# Tuning the mean nearest-neighbour distance of ZnCd2Se3 (I-4m2) by varying the biaxial strain in the (001) plane

At which biaxial strain in the (001) plane does the mean nearest-neighbour distance of ZnCd2Se3 (I-4m2) come to 2.6093 Å, within 0.0010 Å? We answered this with PBE calculations in VASP. Only 0, +1, +2 and +3 % are available as settings for the runs.

The run at 0 % gives 2.5930 Å. The current result is too low. Because stretching a crystal usually moves its atoms apart, the search moved to +1 %, which gave 2.5997 Å. A straight line through the last two runs points to about +2.4 %. The run at +2 %, the nearest setting, gives 2.6064 Å. We went further in the same direction, to +3 %. This gives 2.6133 Å. No available setting reaches 2.6093 Å within the tolerance. The two neighbouring settings +2 % and +3 % give results on either side of it. Of these, +2 % is closer, with 2.6064 Å. Linear interpolation places the target at about +2.4 %.